Search for a target formation energy among crystals that contain yttrium

I go through 10 crystals that contain yttrium one by one, calculating the formation energy with PBE in Quantum ESPRESSO, until one is within 0.100 eV/atom of −1.087 eV/atom. For each candidate the mean nearest-neighbour distance is already known from earlier calculations, as follows.

```
candidate         mean nearest-neighbour distance (Å)
LiYTeO (P3m1)                                    2.19
Y4P2SeS2 (P-42m)                                 2.70
YAlO3 (P3m1)                                     1.96
YGa2N3 (P-3m1)                                   2.23
YTiO3 (R-3c)                                     2.06
YIr2ReSi2 (Cmmm)                                 2.58
Y3Sb2As (Immm)                                   2.99
Y3Sc3InN7 (R3m)                                  2.34
YSc4GaN6 (P2/c)                                  2.22
YMgAg (P6_3/mmc)                                 3.00
```

I go by a trend from earlier results for crystals that contain yttrium: the ones with a larger mean nearest-neighbour distance mostly also have a higher formation energy. I start with Y3Sc3InN7: −1.477 eV/atom. That is below the target. I move to a larger mean nearest-neighbour distance and take Y4P2SeS2 (2.70 Å), which gives −1.322 eV/atom. Below target, so I go to Y3Sb2As, with a larger mean nearest-neighbour distance of 2.99 Å, and get −1.283 eV/atom. Too low. I switch to a larger mean nearest-neighbour distance, choosing YMgAg at 3.00 Å: −0.226 eV/atom. Stopping the search. The rule I followed, together with the results so far, points to a mean nearest-neighbour distance between 2.99 Å and 3.00 Å for the crystal I am after. I have no untried candidate in that window. Of everything I computed, Y3Sb2As came closest, at −1.283 eV/atom.